The target is a formation energy of -0.2986 eV/atom ± 0.0080 eV/atom for ZnCd2Te3 (Cc). The required share of Cd replaced by Hg is found from PBEsol runs in the unnamed plane-wave code. Calculations are available only at 0, 25, 50, 75 and 100 %.

The run at 100 % returns -0.2259 eV/atom. The opening run at an extreme setting came out too high, which leaves settings on one side only. At 75 %, the value is -0.2642 eV/atom. From a straight line through the last two points, the target lies near 53 %. The run at 50 %, closest to it, yields -0.3036 eV/atom. With this result within tolerance, the search for -0.2986 eV/atom ends.